## Locating the biaxial strain in the (0001) plane at which Cd2PI (P3m1) reaches a target density

The aim is to find the biaxial strain in the (0001) plane that brings the density of Cd2PI (P3m1) to 5.443 g/cm³, within 0.009 g/cm³. We answer this with LDA in CP2K. The available settings are limited to -2.4, -1.6, -0.8 and 0 %.

The search begins at −0.8 %, which gives 5.324 g/cm³. So far the result is too low. From physics, stretching a crystal usually lowers its density. This points to −2.4 %, and the run gives 5.447 g/cm³. The search therefore ends after two runs, since the result falls within the tolerance.